The question is which of 11 crystals that contain boron has a longitudinal speed of sound of 6.78 km/s, to within 0.10 km/s. The longitudinal speed of sound is calculated for one candidate at a time with UPET 0.3.1 at the PET-OMat-S level.

Previous calculations provide the volume per atom for all of the candidates. These values are given below.

```
candidate,volume per atom (Å³)
ScVB2O6 (R-3),9.853
TaVB2 (R-3m),10.996
Al8Ge5B (R-3m),20.783
Ta3VB4 (Pm),10.877
Al2In3BN6 (P31m),12.306
Cd3Ge3B2C2 (P-6m2),15.952
AlBAsN (R3m),12.680
Al2BAsN4 (Pm),9.755
Ga2BP3 (I-4m2),17.480
Ba2NiB6O12 (R-3),11.829
WMoB (P3m1),12.988
```

Among crystals that contain boron, a larger volume per atom has generally gone together with a lower longitudinal speed of sound in earlier results. The search makes use of this.

We begin with WMoB, which gives 5.86 km/s. Being too low, the result points towards a smaller volume per atom. The choice falls on Ta3VB4 (10.877 Å³), which gives 6.77 km/s. As the value lies within the tolerance of the target, this crystal is the one sought, found after two runs.